For LiBSe2 (P3m1), the biaxial strain in the (0001) plane is varied until the density is 4.28 g/cm³ within 0.02 g/cm³. Each run is an LDA calculation in VASP. Calculations are available at -1.5, 0, +1.5 and +3 % and at no other settings.

The first run, at 0 %, gives 4.24 g/cm³. Next run: −1.5 %, chosen because the value is too low and stretching a crystal usually lowers its density. It gives 4.35 g/cm³. No setting meets the target of 4.28 g/cm³. The results of −1.5 % and 0 %, neighbouring settings, lie on either side of it, but neither is within the tolerance. Closest is 0 %, with 4.24 g/cm³. A straight line between the two results reaches 4.28 g/cm³ at about −0.5 %.